The task is to determine the biaxial strain in the (001) plane that brings the strain normal to the plane of HfSi3O8 (P2) to 0.97 % ± 0.10 %, by calculations with PET-OMat-S in UPET 0.3.1. No setting other than -1.5, -0.75, +0.75 and +1.5 % is available for a run.

Starting at +0.75 %, the calculation returns -0.46 %. So far the result is too low. It is known that a crystal that is stretched in a plane usually gets thinner across it. The search therefore moves to -1.5 %, which gives 1.01 %. The search ends here, after two runs. The result is within the tolerance.